**Searching crystals that contain arsenic for a wanted minimum direct gap**

Goal: a minimum direct gap of 1.4 eV, within 0.2 eV, among 16 crystals that contain arsenic. Method: mBJ in VASP 6.6.1, applied to one candidate after another. The geometries come from an earlier relaxation with PBE.

We already know the mean atomic mass of every candidate. It is listed below:

```
candidate,structure,mean atomic mass (u)
Cs3As5O9,P31m,54.0
Ta2PbAs2O9,I4/mmm,61.6
Al2Ga4As3P3,Cm,54.2
AlGa2InAs4,Pm,72.6
LiZr2AsO6,P4/mmm,36.0
GaIn3As4,P-43m,89.2
Ga6SbAs4P,R3,72.6
AlGaSbAs,Pmm2,73.3
GaAsO4,P3_121,34.8
Al4SbAsP2,Cm,45.8
PbAs2S4,Pnma,69.3
PbSbAsO6,P312,55.5
AlIn2SbAs2,Imm2,88.0
AlAs,zinc blende,51.0
Al3GaAs3P,R3m,50.8
Li3AsO4,Pnma,20.0
```

We know something from earlier results. In crystals that contain arsenic, the minimum direct gap is mostly smaller when the mean atomic mass is higher. The search uses this.

The search begins with PbSbAsO6, which gives 3.6 eV. Too high. The next choice is AlGaSbAs, whose mean atomic mass is higher, at 73.3 u. Its result is 1.0 eV. Linear estimate from the last two results: mean atomic mass about 70.6 u. Closest remaining candidate PbAs2S4 (69.3 u) gives 1.3 eV. This is the crystal we wanted. No further candidates are needed.